# Finding the biaxial strain in the (0001) plane that gives AlInO3 (P6_3/mmc) a chosen volume per atom

For AlInO3 (P6_3/mmc), we search for the biaxial strain in the (0001) plane that brings the volume per atom to 10.66 Å³, allowing a deviation of 0.02 Å³. All runs use PBEsol in the unnamed plane-wave code. Only the following settings are available for runs: -2, -1, 0, +1 and +2 %.

We begin at +2 % and obtain 11.15 Å³.

Here stretching a crystal usually gives it more volume. With the value so far too high, that places the next run at 0 %, and the result there is 10.91 Å³.

If the value changes linearly, the target lies at about −2.1 %. So we take −2 %, the nearest setting, and find 10.66 Å³.

We have reached the target of 10.66 Å³ within the tolerance, which ends the search.